The aim was a minimum direct gap of 4.05 eV for GeBr4 (P2_1/c), within 0.01 eV, by adjusting the pressure. All runs were HSE06@PBE calculations in GPAW 26.7.0. The structures had already been relaxed with r2SCAN+D3(BJ) before any of these calculations. The set-up only allows runs at 0, 1, 2 and 3 GPa, so I can't check any intermediate values.

Starting at 1 GPa, I obtained 4.13 eV.

That is above the target. To see which way the value moves, a second run was needed, and at 0 GPa it gave 4.24 eV.

Going by a straight line through the two most recent runs, the target should lie near 1.7 GPa. I used the nearest available setting, 2 GPa, which gave 4.05 eV.

That falls within the tolerance, so no further runs were needed.